Finding the right maximum zone-centre phonon frequency without LO shift among crystals of four elements

Here we search 14 crystals of four elements for a maximum zone-centre phonon frequency without LO shift of 791 cm⁻¹. The tolerance is 30 cm⁻¹. We calculate one candidate after the other with PBE in the unnamed code.

From earlier calculations, each candidate has a known volume per atom. The table collects them.

| candidate | volume per atom (Å³) |
|---|---|
| YSc2Ga3N6 (Cm) | 11.68 |
| Ga6Sb3As2P (P31m) | 26.29 |
| In4SbAs2P (Pmm2) | 30.37 |
| AlGaWO6 (P-42_1m) | 10.32 |
| NaSc2CuTe4 (P4/mmm) | 25.86 |
| VCr2AlO6 (R3) | 9.73 |
| Mg2Hg2TeSe3 (P3m1) | 30.53 |
| SrHf2PbO6 (Amm2) | 14.54 |
| Ba2HfTiO6 (P4mm) | 14.11 |
| Ca2TiPbO6 (P4/mmm) | 13.52 |
| Cd3Hg3Se5S (P3m1) | 29.59 |
| Ba2H3S6N (P-62m) | 22.24 |
| AlGaCu2O4 (P-3m1) | 10.80 |
| ZrHfSi2O8 (C222) | 11.62 |

We can lean on earlier results for crystals of four elements. In those, crystals with a larger volume per atom mostly had a lower maximum zone-centre phonon frequency without LO shift. The choice follows this trend.

Our first calculation is for Ga6Sb3As2P. It gives 323 cm⁻¹.

That is too low. So next we pick a crystal with a smaller volume per atom: SrHf2PbO6, at 14.54 Å³. It gives 738 cm⁻¹.

A straight line through the last two results puts the target at a volume per atom of about 13.04 Å³. Of the crystals left, Ca2TiPbO6 comes nearest, at 13.52 Å³. It gives 777 cm⁻¹.

This is the crystal we were looking for.